Which of 11 crystals of space group P4/mmm that contain oxygen comes to a volume per atom of 15.6 Å³, give or take 0.5 Å³? To find out, MACE-MPA-0 calculations in MACE 0.3.16 are run for one candidate at a time. The following table lists the candidates with the mean atomic mass of each, taken as known.

<table>
<tr><th>candidate</th><th>mean atomic mass (u)</th></tr>
<tr><td>VCuSO2</td><td>35.71</td></tr>
<tr><td>HfTiGe2O6</td><td>46.76</td></tr>
<tr><td>Sr2CaPbO</td><td>87.70</td></tr>
<tr><td>Rb2Hf2O5</td><td>67.55</td></tr>
<tr><td>NaCuO</td><td>34.18</td></tr>
<tr><td>Ba2ZrHfO6</td><td>64.04</td></tr>
<tr><td>Ba2CaPbO</td><td>107.59</td></tr>
<tr><td>CaCd2PbO4</td><td>67.01</td></tr>
<tr><td>Ba2CuTeO2</td><td>82.97</td></tr>
<tr><td>Sr2ZrHfO6</td><td>54.09</td></tr>
<tr><td>Ca2ZrHfO6</td><td>44.59</td></tr>
</table>

Earlier results for crystals of space group P4/mmm that contain oxygen show that those with a higher mean atomic mass mostly have a larger volume per atom, and this guides the choice of candidates.

1. The first candidate is Sr2ZrHfO6, with a calculated volume per atom of 14.5 Å³.
2. The value is too low, which points to a higher mean atomic mass. The next choice, Ba2ZrHfO6 at 64.04 u, yields 15.1 Å³.

This meets the target of 15.6 Å³ within the tolerance, so this crystal is the match, after two runs.